Search over uniaxial strain along x for a given pressure of InSb (zinc blende)

This part of the data set records a search for the uniaxial strain along x that brings the pressure of InSb (zinc blende) to 2.1 GPa, to within 0.1 GPa, using calculations with r2SCAN in the unnamed plane-wave code. The settings available for runs are -4.28, -3.61, -1.56 and +1.59 %, and each run uses exactly one of them.

A first calculation at −1.56 % returns 0.7 GPa. The result up to here was too low. Given that stretching a crystal lowers the pressure in it, the appropriate next setting was −4.28 %, and it gave 2.1 GPa. The result falls within the tolerance around the target 2.1 GPa, which ended the search after two runs.